## Progress on finding the biaxial strain in the (100) plane that gives Y2TaAsO8 (Cm) the wanted band gap

The question for this part of the work was at what biaxial strain in the (100) plane the band gap of Y2TaAsO8 (Cm) comes to 4.611 eV, within 0.020 eV. We answered it with HSE06 calculations in the unnamed code. All calculations start from structures that had previously been relaxed with PBE. Only the settings -3, -2, -1 and 0 % were available for runs, and no values between them have been computed.

The first run, at -2 %, gave 4.488 eV. Since the value was below the target and one run alone gave no indication of direction, we tried -1 % next and obtained 4.360 eV. The last two runs, joined by a straight line, point to about -3.0 %. At -3 %, the nearest setting we could use, the calculation gave 4.612 eV. The target of 4.611 eV is therefore met at -3 %, where the value is 4.612 eV, and three runs were needed to get there.